Problem: find a crystal among 13 crystals that contain vanadium with an elastic constant C11 of 294 GPa, within 9 GPa. Method: calculate the elastic constant C11 with SevenNet-0 in SevenNet, candidate by candidate. Earlier calculations give the formation energy of each candidate, as listed in the table below.

| candidate | formation energy (eV/atom) |
|---|---|
| TaVN2 (P-6m2) | −0.9148 |
| YVRu2 (P4/mmm) | −0.2857 |
| HfVFe2 (Heusler) | −0.2227 |
| ZrVN2 (P4/mmm) | −1.2360 |
| ErVC2 (R-3m) | −0.3975 |
| V2GeSn (R3m) | 0.3544 |
| HfV3CN3 (P4mm) | −1.0421 |
| Zr2Ti2VN5 (R-3m) | −1.5117 |
| VRuSi4 (P4/mmm) | −0.3146 |
| VMoN2 (R-3m) | −0.6567 |
| HfV3N4 (P4/mmm) | −1.1584 |
| V2CoRuSi2 (R-3m) | −0.2407 |
| V2C (Fd-3m) | −0.4636 |

In crystals that contain vanadium, as earlier results show, the elastic constant C11 is mostly lower where the formation energy is higher. This points to which candidate to take.

We begin with HfVFe2. Its elastic constant C11 comes out as 223 GPa.

To bring the value up, we pick a crystal whose formation energy is lower: V2C, at −0.4636 eV/atom. The result is 288 GPa.

Its value matches the target of 294 GPa within the tolerance, and the search stops after two runs.